**Screening crystals of space group P3m1 that contain sulfur for a given Debye temperature**

Among 10 crystals of space group P3m1 that contain sulfur, we look for one whose Debye temperature is 262.40 K, to within 7.00 K. Each candidate is calculated separately with PET-OMat-S+D3(BJ), using UPET 0.3.1.

Earlier calculations provide the volume per atom of every candidate, which we collect here.

```
candidate   volume per atom (Å³)
Zn2BeS3                    17.59
Mg3Zn3Te5S                 28.67
MgZn2SeS2                  21.46
Mg6Te2Se3S                 27.41
ZnHg2SeS2                  24.75
Cd2TeS                     29.76
Zn3TeS2                    22.22
Zn2BeSeS2                  18.62
Zn3Cd3Te5S                 29.76
CdZnS2                     22.23
```

Earlier results for crystals of space group P3m1 that contain sulfur show that those with a larger volume per atom mostly have a lower Debye temperature. We use this to guide the choice of candidates. The first candidate is MgZn2SeS2, and its Debye temperature comes out as 299.65 K. This is too high, so we turn to a crystal with a larger volume per atom: Zn3TeS2, whose volume per atom is 22.22 Å³. It gives 281.16 K. From a linear estimate based on the last two runs, the target should lie at a volume per atom near 22.99 Å³. The closest candidate left is CdZnS2, with 22.23 Å³. Its result is 260.10 K. With this, the target of 262.40 K is met, and the search among the crystals ends.